## Locating a wanted electron affinity among films with (11-20) faces that contain carbon

Among 11 films with (11-20) faces that contain carbon, the search looks for an electron affinity of 4.082 eV, within 0.100 eV. Each candidate receives its own calculation with PBEsol in Quantum ESPRESSO 7.5. The following table gives the band gap of each candidate from earlier calculations.

| candidate | crystal structure | film | band gap (eV) |
|---|---|---|---|
| VGaC2(11-20) | P6_3mc | 6.6 Å | 0.5 |
| ScAlTeC(11-20) | R3m | 15.2 Å | 0.5 |
| NbSi3C4(11-20) | P3m1 | 6.3 Å | 0.3 |
| CsKPtC2(11-20) | – | 10 Å, Cs at the surface | 0.9 |
| SnGeSiC(11-20) | P3m1 | 7.4 Å | 0.3 |
| Rb2PdC2(11-20) | P-3m1 | 10.7 Å | 1.2 |
| TiSiC2(11-20) | P3m1 | 8.1 Å | 1.0 |
| Ge3C(11-20) | R3m | 3.6 Å | 0.5 |
| Y2SeC(11-20) | – | 7 Å, Se at the surface | 0.7 |
| Al2CO(11-20) | P-6m2 | 6.9 Å | 2.3 |
| Si7C(11-20) | P3m1 | 9.1 Å | 0.4 |

Earlier results for films with (11-20) faces that contain carbon show that those with a larger band gap mostly have a smaller electron affinity. This guides the choice of candidates.

The first candidate is SnGeSiC(11-20). Its electron affinity is 4.335 eV.

Too high. A candidate with a larger band gap follows, namely Si7C(11-20) at 0.4 eV, and yields 4.519 eV.

Against the rule of thumb, Si7C(11-20) lands further from the target. The band gap is not all that counts. Since the value lies above the target, the search picks Y2SeC(11-20), whose band gap of 0.7 eV is larger. It gives 2.632 eV.

The value is too low, so VGaC2(11-20), with a smaller band gap of 0.5 eV, comes next and gives 4.123 eV.

VGaC2(11-20) gives 4.123 eV and thus meets the target. This ends the search after four runs.